Among 15 crystals of space group I-4, one with a volume per atom of 16.83 Å³ within 0.90 Å³ is sought. The calculations use PBE in VASP 6.6.1, one candidate at a time. Each candidate comes with a known mean atomic mass, listed here.

```
candidate   mean atomic mass (u)
P4C                        27.18
Cu2ZnSnS4                  54.93
Cu2ZnSnSe4                 78.38
ZnIn2Te4                  115.06
Ag2HgSiSe4                 95.04
MgAlPS4                    30.07
BPO4                       17.63
Al2CuSe4                   61.91
Ga6H                       59.91
ZnRu2Te4                  111.13
Be2SeO4                    23.00
CdAg2SiTe4                108.33
Al2GaTe4                   90.58
BeGa2Se4                   66.33
Ga2SnSe4                   82.01
```

The choice of candidates draws on earlier results for crystals of space group I-4, in which those with a higher mean atomic mass mostly show a larger volume per atom. The first candidate is Al2CuSe4, with a volume per atom of 24.12 Å³. Since the result is too high, MgAlPS4 is chosen next for its lower mean atomic mass of 30.07 u, and it gives 23.05 Å³. Too high. Next is Be2SeO4, whose mean atomic mass of 23.00 u is lower, with a result of 10.35 Å³. Joining the last two results by a straight line gives a mean atomic mass of about 26.61 u. P4C, with 27.18 u, is nearest among those left and yields 16.93 Å³. With 16.93 Å³, P4C meets the target after four runs.